The question is at which pressure the mean nearest-neighbour distance of HfSe2 (P4_2/nmc) comes to 2.6611 Å, within 0.0006 Å. It was answered by calculations with PBE using ABINIT. Only the values 0, 0.5, 1, 1.5 and 2 GPa can be sampled in the calculations.

The first run, at 1.5 GPa, gave 2.6642 Å.

Because pressure usually brings the atoms closer together, a value that is too high indicates on which side the next setting should lie. Accordingly, 2 GPa was tried, with a result of 2.6612 Å.

The value agrees with the target of 2.6611 Å within the tolerance, and the search was therefore stopped after two runs.